We now seek, among 11 crystals of three elements, a crystal with a Young's modulus of 29.9 GPa, allowing 7.0 GPa. The Young's modulus is obtained with SevenNet-0+D3(BJ) in SevenNet 0.13.0 for one candidate after another.

The table below lists the formation energy of each candidate, as known from earlier calculations.

\begin{tabular}{lr}
\hline
candidate & formation energy (eV/atom) \\
\hline
Zr3HfO8 (C2/c) & -3.458 \\
CdAl2O4 (spinel) & -2.528 \\
ScGaO3 (C2/m) & -2.812 \\
K2PdF6 (Fm-3m) & -2.098 \\
Al3Ga4As7 (P1) & -0.371 \\
MgCd2Cl6 (P-31m) & -1.508 \\
TaGaO4 (P2/c) & -2.514 \\
ZnBe5O6 (Cm) & -2.524 \\
W4Te3Se5 (P3m1) & -0.439 \\
CsRbS (P4/nmm) & -1.069 \\
ScIn3O6 (P-3m1) & -2.073 \\
\hline
\end{tabular}

The choice is guided by what earlier results show for crystals of three elements: a higher formation energy usually comes with a lower Young's modulus. The first candidate is Zr3HfO8, whose Young's modulus comes out as 148.9 GPa. To bring the value down, we move to a higher formation energy and take K2PdF6, at -2.098 eV/atom. The calculation gives 27.2 GPa. With this, the crystal that matches the target of 29.9 GPa has been found.